The band gap of crystals that contain germanium compared with a target value

Which of 14 crystals that contain germanium has a band gap of 2.0 eV, within 0.1 eV? The band gap is calculated with r2SCAN+D3(BJ)-ATM in the unnamed plane-wave code, one candidate at a time. For each candidate, the volume per atom is already known from previous calculations:

```
candidate          volume per atom (Å³)
ZrSi2GeO8 (Pm)                    9.332
VGe2 (P6_222)                    14.246
MgGeSb2 (I-42d)                  31.004
SiGe5N8 (Pm)                     11.923
GeO2 (rutile)                     9.259
MgGeBi2 (I-42d)                  33.895
MgGeP2 (I-42d)                   21.811
TiNbSi3Ge (C222)                 14.524
GeSnS4 (I4_1/a)                  24.303
Si2GeSnO8 (Pm)                    9.135
LaTaGe2O8 (I-4m2)                12.601
Cs4GeSnICl11 (Cm)                31.828
Hf2SiGeO8 (I-4m2)                11.150
HfTiGe2O8 (I-4)                   9.840
```

For crystals that contain germanium, previous results suggest a simple guide: where the volume per atom is larger, the band gap is mostly smaller. The candidates are picked with this in mind.

We begin with Hf2SiGeO8. Its band gap comes out as 5.7 eV.

That is too high, so the next candidate has a larger volume per atom: Cs4GeSnICl11, with 31.828 Å³. It gives 2.0 eV.

This crystal meets the target of 2.0 eV, and the search stops after two runs.